The aim is to find, by calculation with PET-OMat-S in UPET, the pressure for which the volume per atom of In (I4/mmm) equals 25.18 Å³ within 0.20 Å³. Calculations are available at 0, 2, 4 and 8 GPa and at no other settings.

We begin at 2 GPa, where the calculation yields 26.22 Å³. With the current result too high, the next step follows from the fact that pressure lowers the volume per atom. That step is 8 GPa, and its value is 23.50 Å³.

A linear estimate from the last two results puts the target near 4.3 GPa. The closest setting that can be used is 4 GPa, where the result is 25.18 Å³. This lies within the tolerance of the target, and the search ends after three runs.